Searching crystals of space group Pa-3 for a target minimum direct gap

The question here is which of 12 crystals of space group Pa-3 has a minimum direct gap of 1.72 eV, within 0.20 eV, with the minimum direct gap calculated for one candidate at a time at the LAK level in VASP 6.6.1. The mean nearest-neighbour distance of each candidate is known from earlier calculations and is listed in the following table.

```
candidate  mean nearest-neighbour distance (Å)
MgH2                                     1.957
OsTe2                                    2.700
OsS2                                     2.276
SnO2                                     2.100
PtAs2                                    2.472
ScHO2                                    1.448
MgO2                                     1.697
AlHO2                                    1.375
SiO2                                     1.821
InHO2                                    1.461
PtN2                                     1.648
MgSe2                                    2.506
```

The choice of candidates was guided by earlier results for crystals of space group Pa-3, in which a larger mean nearest-neighbour distance is mostly accompanied by a smaller minimum direct gap.

The search starts with SiO2, for which the calculation gives 5.48 eV. As the result exceeds the target, the search turns to a crystal with a larger mean nearest-neighbour distance, namely OsTe2 (2.700 Å), and obtains 0.40 eV. A straight line through the last two results puts the target at a mean nearest-neighbour distance of about 2.472 Å. Of the remaining candidates, PtAs2 comes nearest with 2.472 Å, and it gives 0.98 eV. Drawing a straight line through the two most recent results places the target at a mean nearest-neighbour distance of roughly 2.181 Å, which leads to SnO2 (2.100 Å) and a result of 1.82 eV. This value matches the target of 1.72 eV within the tolerance, so this crystal is the one sought.